At which strain along [010] under uniaxial stress does the band gap of ZnSiN2 (Pna2_1) come to 3.284 eV, within 0.010 eV? Runs with PBE in VASP 6.6.1 were made to find out. Runs were possible only at the following settings: -1.5, 0, +1.5 and +3 %.

At +1.5 %, the first run gave 3.111 eV. The value was too low. With only one run, the direction was unknown, so a second run followed at +3 %, giving 3.014 eV.

The last two runs, joined by a straight line, met the target near −1.2 %. The next run used −1.5 %, as near as was available, and gave 3.286 eV. This was within the tolerance, and the search ended after three runs.